The task is to find a strain along [100] under uniaxial stress for GeSnSe2 (Pmn2_1). At that strain along [100] under uniaxial stress, the volume per atom should be 25.487 Å³, within 0.008 Å³. Calculations with rev-vdW-DF2 in VASP answer this. The settings at which a calculation may be performed are restricted to -0.5, 0, +0.5 and +1 %.

A first calculation at 0 % gives 25.427 Å³. So far the result was too low. It is known that stretching a crystal usually gives it more volume. That pointed to +0.5 % as the next setting. The run gave 25.463 Å³. The last two runs give a straight line. That line hits the target at roughly +0.83 %. So the next run is at +1 %. It yields 25.502 Å³. No setting meets the target of 25.487 Å³. The target lies between the results for +0.5 % and +1 %. These two settings are neighbours. Neither result is within the tolerance. The closest is +1 %, at 25.502 Å³. A straight line between the two results reaches 25.487 Å³ at about +0.81 %.